Which of these 13 films that contain silicon has an electron affinity of 1.06 eV, within 0.10 eV? We calculate the electron affinity one candidate at a time, using r2SCAN in VASP. From earlier calculations, the band gap of every candidate is known. It is listed below.

\begin{tabular}{lrrr}
\hline
candidate & crystal structure & film & band gap (eV) \\
\hline
SiSn(0001) & P-6m2 & 20.9 Å, H-capped & 0.5 \\
SiGeO4(001) & C2 & 19.0 Å & 3.7 \\
Mg2Si(110) & antifluorite & 9.0 Å & 0.8 \\
Ag2HgSiTe4(100) & I-42m & 9.4 Å & 0.5 \\
SiGe2(100) & C2/m & 17.8 Å, H-capped & 1.0 \\
ThSiO4(110) & I4\_1/amd & 5.0 Å & 4.4 \\
Si3GeSn2(11-20) & P3m1 & 8.2 Å, H-capped & 1.2 \\
TiSiO4(100) & C2/m & 13.3 Å & 1.8 \\
GaSiO3(10-10) & P-31m & 8.1 Å & 3.8 \\
Li2SiO3(110) & Cmc2\_1 & 9.3 Å & 4.9 \\
MgSiN2(11-20) & R-3m & 8.5 Å & 2.9 \\
LiSi2N3(110) & Cmc2\_1 & 13.8 Å & 4.2 \\
ThHfSi2O8(100) & I-4m2 & 3.4 Å & 4.2 \\
\hline
\end{tabular}

For films that contain silicon, earlier results show a trend: those with a larger band gap mostly have a smaller electron affinity. The search uses this. The first run is on TiSiO4(100). It gives 4.21 eV. Too high, so we look for a larger band gap. Li2SiO3(110) has 4.9 eV. It gives 1.05 eV. This is the crystal that was looked for. The search ends after two runs.